**Finding a crystal with a given Fermi velocity among crystals of the CsCl type that contain ruthenium**

Which of 9 crystals of the CsCl type that contain ruthenium has a Fermi velocity of 6.40 ×10⁵ m/s, within 0.10 ×10⁵ m/s? The Fermi velocity is calculated for one candidate at a time with WC in FLEUR. Before these calculations, the structures had been relaxed with PBE, which is a different method. The mean atomic mass is known for all candidates and is given below.

<table>
<tr><th>candidate</th><th>mean atomic mass (u)</th></tr>
<tr><td>FeRu</td><td>78.5</td></tr>
<tr><td>TiRu</td><td>74.5</td></tr>
<tr><td>AlRu</td><td>64.0</td></tr>
<tr><td>HfRu</td><td>139.8</td></tr>
<tr><td>NiRu</td><td>79.9</td></tr>
<tr><td>NbRu</td><td>97.0</td></tr>
<tr><td>IrRu</td><td>146.6</td></tr>
<tr><td>CoRu</td><td>80.0</td></tr>
<tr><td>TaRu</td><td>141.0</td></tr>
</table>

Earlier results for crystals of the CsCl type that contain ruthenium show that those with a higher mean atomic mass mostly have a lower Fermi velocity. This rule guides the choice of the next candidate.

1. Starting with IrRu, we obtain 3.13 ×10⁵ m/s.
2. The value is short of the target, so a crystal with a lower mean atomic mass comes next. For TiRu, with 74.5 u, the result is 6.33 ×10⁵ m/s.

This matches the target of 6.40 ×10⁵ m/s within the tolerance, so this crystal is the one we are looking for.